## Adjusting strain along [0001] under uniaxial stress to obtain a given mean nearest-neighbour distance for HfN (NiAs type)

At which strain along [0001] under uniaxial stress does the mean nearest-neighbour distance of HfN (NiAs type) come to 2.276 Å, within 0.001 Å? I settle this with PBE calculations in VASP. My calculations are restricted to the settings -1.6, -0.8, 0, +0.8 and +1.6 %, so I cannot evaluate any value in between.

I begin with a run at +1.6 % and obtain 2.280 Å. So far the value is too high. It is known that stretching a crystal usually moves its atoms apart. I therefore choose 0 % as the next setting and obtain 2.271 Å.

I estimate the target at about +0.89 % with a straight line through the previous two runs. Running at +0.8 %, the nearest setting, I obtain 2.275 Å. This is close enough to 2.276 Å, so no further run is needed.